The question was which of 11 crystals of three elements has an effective hole mass of 2.22 mₑ, within 0.06 mₑ. I calculated the effective hole mass one candidate at a time with optPBE-vdW in VASP. The table below collects the minimum direct gap of the candidates from earlier calculations.

| candidate | structure | minimum direct gap (eV) |
|---|---|---|
| Al5InP6 | C222 | 1.82 |
| YCO | C2/m | 3.16 |
| Al5InAs6 | C222 | 1.27 |
| Sn3SeS5 | R3 | 1.24 |
| ZnBeTe2 | P3m1 | 1.73 |
| CsBaBr3 | Pnma | 4.33 |
| SnPb3O6 | R3 | 1.79 |
| Hf3SeS5 | R3 | 1.53 |
| Mg2TaN3 | C2/m | 1.54 |
| NbAlO4 | P2_12_12 | 2.55 |
| NaAlTe2 | I-42d | 2.14 |

The guide here was a trend from earlier results for crystals of three elements, in which a larger minimum direct gap mostly comes with a larger effective hole mass.

1. Starting with NbAlO4, I got an effective hole mass of 1.60 mₑ.
2. With the result too low, YCO came next because of its larger minimum direct gap (3.16 eV). It gave 2.21 mₑ.

That matches the target of 2.22 mₑ, so the search among the crystals ended here after two runs.